# Searching crystals that contain indium for a target band gap

Search over 12 crystals that contain indium. Target band gap: 0.758 eV within 0.050 eV. Each candidate is a separate r2SCAN+D3(BJ) calculation in GPAW 26.7.0.

Known formation energies from earlier calculations, listed by candidate:

```
candidate	structure	formation energy (eV/atom)
InCuI4	C2/m	-0.66
GaInS2	P6_3mc	-0.77
GaInSeS	P6_3mc	-0.72
GaInTe2	P3m1	-0.42
GaInS2	P3m1	-0.77
Ga3InS4	P3m1	-0.80
In4Se3S	Pm	-0.69
GaIn3Se2S2	Pm	-0.71
AlGaIn2Te4	P3m1	-0.43
AlIn7Se8	Cm	-0.68
GaIn2Se3	P1	-0.67
GaIn2Sb2As	P3m1	-0.25
```

Known trend for crystals that contain indium: as formation energy rises, band gap mostly falls. The choice of candidates follows this.

First: GaInSeS. Result: 1.343 eV.

The result is above the target. AlGaIn2Te4 has a higher formation energy (-0.43 eV/atom) and is tried next. It gives 0.846 eV.

By a straight line through the last two points, the target lies at a formation energy of about -0.38 eV/atom. The next pick is GaInTe2 (-0.42 eV/atom), which gives 0.630 eV.

Search closed with no hit. Lower bound on formation energy: -0.43 eV/atom. Upper bound: -0.42 eV/atom. Both come from the results so far and the rule behind the search. The untried candidates all lie outside these bounds. Nearest result: AlGaIn2Te4, 0.846 eV.